**Adjusting the strain along [010] under uniaxial stress to reach a target uniaxial stress in TiCoSi (Pnma)**

We look for the strain along [010] under uniaxial stress at which TiCoSi (Pnma) has a uniaxial stress of 5.22 GPa. A result within 0.50 GPa of this counts as a match. All runs use PET-MAD-S 1.6 in UPET 0.3.1. Only the following settings are open to us for calculations: -3, -1.5, +1.5 and +3 %. Any answer must come from one of these.

The search starts at -1.5 %, where the result is -2.30 GPa.
At this point the result is too low. Here a basic fact helps us: more stretching needs more tensile stress. Following it, we choose +3 % for the next run and obtain 5.14 GPa.
This is within the tolerance, so we stop. In total the search needed two runs.